Here the search runs over 12 films with (111) faces. The aim is a work function of 4.35 eV, within 0.07 eV, and each candidate is calculated separately with r2SCAN in VASP.

The following table gives, for each candidate, the mean nearest-neighbour distance obtained in earlier calculations.

```
candidate   crystal structure    film  mean nearest-neighbour distance (Å)
Au(111)                   fcc   9.5 Å                               2.9037
Ni2Si(111)       antifluorite  15.2 Å                               2.2588
Cd3Ni(111)         Cu3Au type   4.7 Å                               2.7035
Th3Na(111)         Cu3Au type   5.7 Å                               3.3664
TiAl3(111)         Cu3Au type   4.6 Å                               2.7214
Pd(111)                   fcc  17.9 Å                               2.7603
Ba(111)                   fcc  14.3 Å                               4.4671
YGa3(111)          Cu3Au type   7.3 Å                               2.8800
Ni(111)                   fcc   8.1 Å                               2.4401
Al(111)                   fcc   7.0 Å                               2.8147
Al2Cu(111)       antifluorite   6.6 Å                               2.4412
Ga2Au(111)       antifluorite   7.0 Å                               2.6128
```

Among films with (111) faces, a larger mean nearest-neighbour distance has mostly gone together with a smaller work function in earlier results, and the search makes use of this.

The first candidate is Al(111), whose work function comes out as 3.92 eV.

This is too low, so the next candidate should have a smaller mean nearest-neighbour distance: Al2Cu(111), with a mean nearest-neighbour distance of 2.4412 Å. It gives 4.38 eV.

The result meets the target of 4.35 eV within the tolerance, and this crystal is the one sought.